## Searching among crystals of space group C2/m that contain oxygen for a given Young's modulus

The task is to find, among 12 crystals of space group C2/m that contain oxygen, a crystal whose Young's modulus is 56.12 GPa to within 5.00 GPa. Each candidate is calculated in turn with r2SCAN, using the unnamed plane-wave code. From earlier calculations we know the formation energy of each candidate, and these values are collected in the table that follows.

| candidate | formation energy (eV/atom) |
|---|---|
| NbO2 | -2.7473 |
| V2Cd2O7 | -2.1725 |
| TiO2 | -3.3304 |
| ZnCdHgO3 | -1.0257 |
| Ca2MgHg3O6 | -1.8282 |
| Tl2CuAuO2 | -0.4503 |
| Mg2VO3 | -2.7198 |
| LaGa2Ag3O6 | -1.6476 |
| ScIn2Cu3O6 | -1.7331 |
| Sc2InCu3O6 | -2.1572 |
| CaMg2Hg3O6 | -1.7517 |
| Mg2CdHg3O6 | -1.4043 |

Since earlier results for crystals of space group C2/m that contain oxygen show that those with a higher formation energy mostly have a lower Young's modulus, we let the formation energy guide our choice.

The first candidate is V2Cd2O7, and the calculation gives 81.55 GPa. Since we are above the target, the next candidate should have a higher formation energy. We choose Ca2MgHg3O6, whose formation energy is -1.8282 eV/atom, and get 57.22 GPa. This matches the target of 56.12 GPa, so the search stops after two runs.